At what pressure does W2S3O3 (Cmm2) arrive at a volume per atom of 20.367 Å³, give or take 0.200 Å³? The search below answers this with rev-vdW-DF2 calculations in VASP. Because runs can only be performed at 0, 1, 2 and 4 GPa, the question comes down to choosing among these settings.

The search begins at 1 GPa, where the result is 20.955 Å³.

So far the result is too high. Physics offers a guide here: pressure lowers the volume per atom. Following that hint, the next run uses 4 GPa and yields 19.711 Å³.

On a linear estimate, the target lies at about 2.4 GPa. The nearest setting that can be used is 2 GPa, and it gives 20.404 Å³.

This is within the tolerance of the target value, so no further runs are needed.